Finding a wanted degree of spin polarisation near the Fermi level among crystals that contain lanthanum

Among 13 crystals that contain lanthanum, we look for a degree of spin polarisation near the Fermi level of 101 %, give or take 3 %. The candidates are calculated one after another using PBE in CP2K 2026.2. Below, each candidate is listed with its mean atomic mass, which we already know.

```
candidate         structure  mean atomic mass (u)
LaCoO3     cubic perovskite                    49
KLaCrO4                I4mm                    42
LaFeO3     cubic perovskite                    49
LaMn2Si2             I4/mmm                    61
LaFe3Si2             P6/mmm                    60
LaMnCu                 Imma                    86
LaTiAl2O6            P4/mmm                    34
La2TiCoO6             Fm-3m                    48
LaCo2As2             I4/mmm                    81
LaNi4Cu               P-6m2                    73
NaLaNi2O4              Amm2                    43
KLaMoO4                I4mm                    48
CaLaFe2O6             Fm-3m                    39
```

In earlier results for crystals that contain lanthanum, mean atomic mass and degree of spin polarisation near the Fermi level mostly move in opposite directions: a higher mean atomic mass tends to mean a lower degree of spin polarisation near the Fermi level.

First up is LaCoO3. Its degree of spin polarisation near the Fermi level is 79 %.

With the result below the target, the next choice is CaLaFe2O6, which has a lower mean atomic mass of 39 u. Its result is 44 %.

The rule of thumb does not hold for CaLaFe2O6, whose result moved away from the target. Other factors besides the mean atomic mass matter, so we carry on. With the result below the target, the next choice is LaTiAl2O6, which has a lower mean atomic mass of 34 u. Its result is 100 %.

With this result within the tolerance, we have found our crystal after three runs in total.